At which biaxial strain in the (010) plane does the volume per atom of Ge4Sn3Te7 (C2/m) come to 28.382 Å³, within 0.100 Å³? Calculations with r2SCAN, run in VASP 6.6.1, are used to settle this. Runs are possible only at the following settings: -3, -1.5, 0, +1.5 and +3 %.

The first run, at 0 %, gives 28.988 Å³. The value obtained so far is too high. Because stretching a crystal usually gives it more volume, the search moves to -3 %, which gives 27.711 Å³. A linear estimate based on the last two runs gives about -1.4 %, and the run at the nearest available setting, -1.5 %, results in 28.344 Å³. At -1.5 %, the value of 28.344 Å³ satisfies the target, so the search stops here after three runs.